Pressure as a control on the density of Ti6GaBSb (P-6)

The aim here is to find the pressure at which Ti6GaBSb (P-6) attains a density of 6.25 g/cm³, to within 0.03 g/cm³. The density is computed with r2SCAN in VASP. It should be kept in mind that the calculations were restricted to 0, 4, 8, 12 and 16 GPa.

We begin at 0 GPa, where the calculation yields 5.66 g/cm³. The current value is too low, and the physics offers a clear guide here: pressure raises the density. Following this, the search turns to 4 GPa, where the value is 5.82 g/cm³. A straight line through the last two runs reaches the target at about 14.7 GPa. The nearest available setting is 16 GPa, which gives 6.23 g/cm³. With the result now inside the tolerance, the search ends. It required three runs in all.